We look for the shear strain between [100] and [010] that brings the mean nearest-neighbour distance of Fe3Ni4Pd4Pt (Pmm2) to 2.581 Å, allowing a deviation of 0.001 Å. Each run uses PBE in VASP 6.6.1. Only the settings 0, +0.75, +1.5 and +2.25 % are available for the runs, so the answer has to be one of these.

We start at 0 %. The result is 2.585 Å. Next comes +0.75 %, which gives 2.581 Å. It is chosen because the first run, made at the extreme setting, gave a value that was too high, so only settings on the opposite side are left to try. This meets the target of 2.581 Å within the tolerance, and the search ends.